An estimated Vickers hardness of 3.34 GPa, within 0.40 GPa, is the target for a search among 14 crystals of space group R3m. Each candidate is calculated in turn with PET-MAD-S 1.6 in UPET.

Values of bulk modulus from earlier calculations are available for all candidates. They are given below.

| candidate | bulk modulus (GPa) |
|---|---|
| Al3B2As2P3 | 94.67 |
| Ge2SnN4 | 211.59 |
| Al2PN | 121.66 |
| Ga7Sb6As | 51.16 |
| Si12GeSn | 80.75 |
| Al3B2As3P2 | 91.17 |
| InBSb2 | 53.04 |
| Si3Ge4Sn3 | 60.38 |
| Al2GaIn2N5 | 172.13 |
| Al5SbAsP3 | 70.27 |
| Al2Ga2Sb3As | 54.78 |
| Ga5As4P | 65.57 |
| AlInSbAs | 52.24 |
| Al2In3Sb4P | 49.47 |

Earlier results for crystals of space group R3m show that those with a higher bulk modulus mostly have a higher estimated Vickers hardness. For crystals of space group R3m, this is used to guide the choice.

1. The search starts with Ge2SnN4, which gives 19.46 GPa.
2. As the last value lies above the target, Al2In3Sb4P, with a lower bulk modulus of 49.47 GPa, follows. It yields 3.52 GPa.

The crystal sought is thereby found, and no further candidates are examined.